The aim of this search is the pressure that brings the lattice parameter c of Ge8Se5S3 (C2/m) to 6.7989 Å within 0.0030 Å. All runs use PBE in GPAW. I have set up calculations at 0, 0.5, 1 and 1.5 GPa only. Settings between these values are not possible.

My first calculation was at 0 GPa. The result is 6.8192 Å. The value so far was too high. Since pressure usually shortens the lattice parameters, I moved to 1 GPa, on the side this points to, and obtained 6.7840 Å.

Drawing a straight line through the last two results, I estimate the target at roughly 0.58 GPa. I ran the closest available setting, 0.5 GPa, and got 6.8007 Å. This meets the target: at 0.5 GPa the result is 6.8007 Å, after three runs in total.